In this exercise, the biaxial strain in the (110) plane is varied until the mean nearest-neighbour distance of LiIn2Ru (Heusler) lies within 0.002 Å of 2.791 Å. The mean nearest-neighbour distance is calculated with SevenNet-0 in SevenNet 0.13.0. The settings that can be run are 0, +1.5, +3 and +4.5 %, and nothing in between.

A first calculation at 0 % yields 2.832 Å.

Since the starting setting was an extreme one and its result came out too high, the search can only move in one direction. Trying +1.5 % gives 2.815 Å.

Drawing a straight line through the last two results gives an estimate of about +3.6 %. We run at +3 %, the nearest available setting, and get 2.800 Å.

A straight line through the last two runs reaches the target at about +3.9 %. The nearest available setting is +4.5 %, which gives 2.791 Å.

The target of 2.791 Å is now met within the tolerance, and the search is complete.